### Selecting one of the crystals of space group Imm2 by its Young's modulus

Our task is to find, among 8 crystals of space group Imm2, a crystal whose Young's modulus equals 199 GPa within 10 GPa. Calculations with PET-OMat-S in UPET 0.3.1 are carried out for one candidate at a time.

The mean nearest-neighbour distance of each candidate is known from earlier calculations and is listed in the following table.

```
candidate  mean nearest-neighbour distance (Å)
VWN2                                    2.1257
Be4CdSe4S                               2.2622
SrEuSiGe3                               2.7131
InFe6Pb5                                2.6992
In3SbAs2                                2.7104
Ta2SeC                                  2.3753
Ga5P4N                                  2.2259
CoPdPt                                  2.6611
```

Since earlier results for crystals of space group Imm2 show that a larger mean nearest-neighbour distance mostly accompanies a lower Young's modulus, we let the mean nearest-neighbour distance guide the choice.

The first candidate is InFe6Pb5. Its Young's modulus comes out as 72 GPa.

As the result is too low, we proceed to Ta2SeC, whose mean nearest-neighbour distance of 2.3753 Å is smaller. The calculation gives 314 GPa.

Since the value is too high, the next candidate should have a larger mean nearest-neighbour distance. We choose CoPdPt (2.6611 Å), which gives 194 GPa.

The result matches the target of 199 GPa within the tolerance, so this is the crystal we were looking for.